The search covers 9 crystals of space group Pm-3 that contain iridium, looking for a density of 8.6 g/cm³ with a tolerance of 0.3 g/cm³. Each candidate is calculated separately with PET-MAD-S 1.6 in UPET. Known values of mean atomic mass for the candidates are as follows.

```
candidate  mean atomic mass (u)
IrW7                      184.9
AlIrMo6                    99.4
PtIrMo6                   120.4
Ta7Ir                     182.4
Nb6AuIr                   118.3
Ti7Ir                      65.9
IrMo7                     108.0
Ti6AuIr                    84.5
RhIrMo6                   108.9
```

Earlier results for crystals of space group Pm-3 that contain iridium show that those with a higher mean atomic mass mostly have a higher density, and this guides the choice of candidates. The first candidate is Nb6AuIr, with a density of 11.3 g/cm³. This is too high, so a crystal with a lower mean atomic mass is next: Ti6AuIr, with 84.5 u. It gives 8.7 g/cm³. With this result the crystal sought is found, and no further candidates are examined.